For ScGa2InO6 (R3), which biaxial strain in the (0001) plane gives a volume per atom of 11.11 Å³ within 0.01 Å³? Calculations with PBEsol in VASP answer this. We can run at 0, +0.75, +1.5 and +2.25 % and at no other setting.

Start at 0 %. Result: 10.85 Å³. It is known that stretching a crystal usually gives it more volume. The value is too low, so +0.75 % is the next setting. It gives 10.93 Å³. The last two points, joined by a straight line, hit the target near +2.44 %. Next run: +2.25 %. Result: 11.12 Å³. This is within the tolerance. The search ends after three runs.